This entry documents a search among 15 crystals that contain arsenic for a band gap of 0.6 eV (tolerance 0.1 eV), evaluating candidates individually with PBE0 in VASP. All calculations start from structures previously relaxed with PBEsol. The candidates and their known mean atomic mass are as follows.

| candidate | mean atomic mass (u) |
|---|---|
| Ga3AsPN (P2_1) | 54.8 |
| Al2SbAs (Pmn2_1) | 62.7 |
| CdAs2 (I4_122) | 87.4 |
| GaInSbAs (Pmm2) | 95.3 |
| Na3As (P6_3/mmc) | 36.0 |
| In6SbAs5 (P3m1) | 98.8 |
| AlGaIn2As2P2 (Cm) | 67.3 |
| Cu3AsS3 (R3c) | 51.7 |
| Al3InSb3As (Pm) | 79.5 |
| AlGaInAs3 (Pmm2) | 72.7 |
| Mg3AsP (Pmm2) | 35.8 |
| Ga2InAs3 (P3m1) | 79.8 |
| AlInSbAs (Pmm2) | 84.6 |
| ZnAs2 (I4_122) | 71.7 |
| Al3Ga2SbAs4 (R3m) | 64.2 |

The search draws on a tendency seen in earlier results for crystals that contain arsenic, where those with a higher mean atomic mass mostly have a smaller band gap. For Mg3AsP, the first crystal calculated, the band gap is 2.6 eV. The value is above the target. Next comes a crystal with a higher mean atomic mass: CdAs2, at 87.4 u. Its result is 1.7 eV. To bring the result down, a crystal with a higher mean atomic mass is chosen, namely In6SbAs5 at 98.8 u, and it yields 0.6 eV. The result is close enough to 0.6 eV, so this is the crystal that was looked for. The search took three runs.